We searched 12 crystals of space group R-3m for a minimum direct gap of 3.78 eV (within 0.10 eV). The minimum direct gap of each candidate was computed in turn with rev-vdW-DF2 in CP2K.

For reference, the table below lists the mean nearest-neighbour distance of each candidate, taken from earlier calculations.

| candidate | mean nearest-neighbour distance (Å) |
|---|---|
| K4HgP2 | 2.9177 |
| Rb4HgP2 | 3.0128 |
| Pb8Te4SeS3 | 3.1222 |
| LuTlS2 | 2.8205 |
| Cs4HgP2 | 3.1068 |
| Li4NCl | 2.0967 |
| Pb5Te2Se3 | 3.1822 |
| Mg3ZnSe4 | 2.7400 |
| SrCN2 | 1.5940 |
| CdBr2 | 2.8266 |
| Na4HgP2 | 2.7294 |
| SrHfN2 | 2.3477 |

Among crystals of space group R-3m, a larger mean nearest-neighbour distance has mostly gone together with a smaller minimum direct gap in earlier results. This trend guides which candidate we try next.

Calculating Pb8Te4SeS3 first, we find a minimum direct gap of 0.53 eV.

The result falls short of the target, which points to a smaller mean nearest-neighbour distance. We therefore take Li4NCl (2.0967 Å) and obtain 1.82 eV.

To bring the result up, we pick a crystal with a smaller mean nearest-neighbour distance, namely SrCN2 (1.5940 Å), and obtain 3.95 eV.

At this point the search ends without a match. Going by the results so far and the rule that guided the search, the crystal we are looking for should have a mean nearest-neighbour distance between 1.5940 Å and 2.0967 Å, yet none of the untried candidates falls in that range. The closest we came was SrCN2, with 3.95 eV.